Using PBEsol+D3(BJ)-ATM in the unnamed code, I searched for the pressure that brings the minimum optical phonon frequency of CO2 (rutile) to 137.88 cm⁻¹, within 3.00 cm⁻¹. The available settings are 0, 1, 2 and 4 GPa. No runs are possible between or beyond these values.

The first run, at 0 GPa, gave 84.07 cm⁻¹. My first run used a setting at one end of the available range, and its value was already too low. That left only the settings on one side, so I ran 1 GPa next, which gave 105.77 cm⁻¹. Drawing a straight line through the last two results, I expected the target near 2.5 GPa. The closest setting I could use was 2 GPa, which gave 119.61 cm⁻¹. A straight line through the last two runs reaches the target at about 3.3 GPa. The nearest setting available is 4 GPa, and it gave 139.60 cm⁻¹. Since this lies within the tolerance, no further runs were needed. The search took four runs in total.